Candidates from crystals of space group P-4m2 with a prescribed band gap

This section describes a search among 14 crystals of space group P-4m2 for a band gap of 1.368 eV (tolerance 0.100 eV). Candidates were calculated sequentially with revTPSS in VASP.

The table below gives the volume per atom of each candidate, taken from earlier calculations.

```
candidate    volume per atom (Å³)
Ti2Pt2SiGe                   17.0
AlInP2                       23.0
TaAlO4                        9.9
ZnCdTe2                      31.4
NaLi2AgSe2                   20.7
Ti2PdPtSiGe                  16.9
GaInSb2                      31.9
Ga2AsP                       21.5
ScAlN2                       12.5
LaNbO4                       12.6
Ga2SbAs                      25.8
ZrTiO4                       10.6
InAlN2                       12.9
B2SbAs                       15.8
```

For crystals of space group P-4m2, earlier calculations indicate that the band gap is mostly smaller where the volume per atom is larger. This relation informed the order in which candidates were examined.

We began with B2SbAs, obtaining a band gap of 0.678 eV. Being below the target, this result points to a smaller volume per atom. TaAlO4, with 9.9 Å³, was therefore calculated next and gives 3.076 eV. From the last two results, a linear estimate gives a volume per atom of approximately 14.1 Å³. Among the candidates not yet calculated, InAlN2 (12.9 Å³) is nearest, and its value is 0.966 eV. Joining the last two points by a straight line suggests a volume per atom of roughly 12.3 Å³. We therefore calculated ScAlN2 (12.5 Å³), the closest of those left, obtaining 2.018 eV. As the result exceeds the target, we turned to LaNbO4, whose volume per atom is larger (12.6 Å³). The calculated value is 1.420 eV. This crystal is therefore the one sought, and the search ends here.